Which of 10 crystals of space group P4/mmm has a Fermi velocity of 6.8 ×10⁵ m/s, within 0.2 ×10⁵ m/s? The Fermi velocity is calculated one candidate at a time with RPBE in VASP.

For each candidate, the mean atomic mass is known in advance. The values are:

```
candidate  mean atomic mass (u)
AlGaCo2                   53.64
Ti2MnRh                   63.40
PtIrSi2                  110.87
TiAl                      37.42
RhMo                      99.43
MnFe3                     55.62
AgSbSe2                   96.89
Al2PtIr                  110.32
Ti2MnIr                   85.72
GaInTe2                  109.94
```

Earlier data on crystals of space group P4/mmm show a trend. A higher mean atomic mass mostly comes with a higher Fermi velocity.

A first calculation on TiAl gives 3.7 ×10⁵ m/s. Too low. Next is Ti2MnIr, whose mean atomic mass is higher at 85.72 u. The result is 3.4 ×10⁵ m/s. This goes against the rule of thumb: Ti2MnIr moved the value away from the target. So the mean atomic mass alone does not decide it. We continue. To bring the value up, a crystal with a higher mean atomic mass is chosen. This is Al2PtIr (110.32 u), which gives 8.6 ×10⁵ m/s. Linear estimate: a mean atomic mass of about 101.80 u. Nearest candidate left: RhMo, with 99.43 u. Result: 6.8 ×10⁵ m/s. This is the crystal sought. The search ends after four runs.